Among 13 films with (100) faces, a crystal with a minimum direct gap of 0.883 eV within 0.100 eV is sought. The candidates are calculated one after another with LDA in GPAW. For each candidate, the mean nearest-neighbour distance obtained in earlier calculations is given in the table below.

| candidate | crystal structure | film | mean nearest-neighbour distance (Å) |
|---|---|---|---|
| GaTlSe2(100) | I4/mcm | 7.8 Å | 2.6023 |
| CuAsS(100) | Pnma | 5.6 Å | 2.2049 |
| CsPbBr3(100) | I4/mcm | 11.9 Å | 2.9962 |
| Li2LuCl5(100) | I4/m | 8.1 Å | 2.3282 |
| HfSnO4(100) | Cmmm | 10.1 Å | 1.9990 |
| HfO2(100) | P4_2/nmc | 7.1 Å | 1.9931 |
| AlIn2SbAs2(100) | Imm2 | 4.3 Å | 2.5146 |
| In3As2P(100) | C2 | 6.3 Å | 2.5460 |
| GaAlP2(100) | Pmn2_1 | 7.7 Å | 2.3155 |
| BeGaAgS3(100) | P-1 | 14.6 Å | 2.1678 |
| Zn3SeS2(100) | Imm2 | 5.7 Å | 2.2607 |
| RbGaF4(100) | I-4m2 | 14.8 Å | 1.9622 |
| ZrO2(100) | P4_2/nmc | 7.1 Å | 1.9836 |

The choice of candidates was guided by earlier results for films with (100) faces, according to which those with a larger mean nearest-neighbour distance mostly show a smaller minimum direct gap.

1. For HfO2(100), the first crystal calculated, the minimum direct gap comes out as 3.671 eV.
2. This result is too high, so a crystal with a larger mean nearest-neighbour distance is taken next: GaTlSe2(100), with a mean nearest-neighbour distance of 2.6023 Å. It gives 0.887 eV.

This crystal meets the target within the tolerance and is thus the one being looked for.